Using PBEsol in the unnamed code, we calculate the shear modulus of 13 crystals that contain gadolinium one at a time until one comes to 18 GPa, within 2 GPa.

The following table summarises what earlier calculations tell us about the formation energy of each candidate.

| candidate | structure | formation energy (eV/atom) |
|---|---|---|
| Gd4BiSbN4 | P4/mmm | -0.9279 |
| Gd2O3 | R-3c | -3.4930 |
| Gd3GaO6 | Cm | -2.9755 |
| GdGaO3 | R3c | -2.7277 |
| Gd2O3 | P-4m2 | -3.3295 |
| GdGa3O6 | R3 | -2.2712 |
| GdYSc2O6 | Pmn2_1 | -3.6175 |
| GdYN2 | P-6m2 | -1.6586 |
| GdY3Sc4O12 | Pm | -3.6264 |
| Gd2O3 | P-3m1 | -3.5172 |
| Gd4BiSbO4 | P4/mmm | -2.7353 |
| Gd3YSc4O12 | Pm | -3.6085 |
| GdGa3O6 | C2/m | -2.2549 |

Previous results for crystals that contain gadolinium point to a simple trend, in which those with a higher formation energy mostly have a lower shear modulus. The choice of candidates follows this trend. For the first candidate, Gd2O3 (P-4m2), the calculation gives 46 GPa. The value is too high. GdGa3O6 (C2/m) has a higher formation energy, namely -2.2549 eV/atom, so it comes next, giving 59 GPa. The result for GdGa3O6 (C2/m) moved away from the target, against the rule of thumb, so the formation energy is not all that counts. We carry on with the search. To bring the result down, we choose Gd4BiSbN4, whose formation energy is higher at -0.9279 eV/atom. The calculation gives 18 GPa. This crystal meets the target of 18 GPa within the tolerance, which ends the search after three runs.